## Finding the pressure that gives Si (diamond) the wanted density

For Si (diamond), we search for the pressure that gives a density of 2.42 g/cm³, within 0.01 g/cm³. Each run uses PET-MAD-S 1.6 in UPET 0.3.1. We can run the calculations only at 0, 1.5, 3, 4.5 and 6 GPa.

We begin with 0 GPa, which gives 2.31 g/cm³.

So far the result is too low. We know that pressure raises the density, so the next run uses 1.5 GPa and gives 2.35 g/cm³.

A straight line through the last two points meets the target at roughly 4.1 GPa. At 4.5 GPa, the nearest setting, we get 2.42 g/cm³.

That is within the tolerance, so no further runs are needed.